## Search over biaxial strain in the (0001) plane for a wanted strain normal to the plane of WMoS4 (P-6m2)

At which biaxial strain in the (0001) plane does the strain normal to the plane of WMoS4 (P-6m2) reach 0.400 % within 0.080 %? Determined by calculations with LDA in GPAW. Calculations can be run at -2, -1, +1 and +2 % and at no other settings.

Starting at +1 %, the result is −0.421 %.

The value so far is too low. Since a crystal that is stretched in a plane usually gets thinner across it, the next setting is −2 %, which gives 0.851 %.

By a straight line through the last two runs, the target lies at about −0.9 %. Run at −1 %, the nearest available: 0.421 %.

That matches 0.400 % within tolerance, and the search stops here, after three runs.

Below are all runs, in the order they were made.

| strain (%) | normal strain (%) |
|---|---|
| 1 | −0.421 |
| −2 | 0.851 |
| −1 | 0.421 |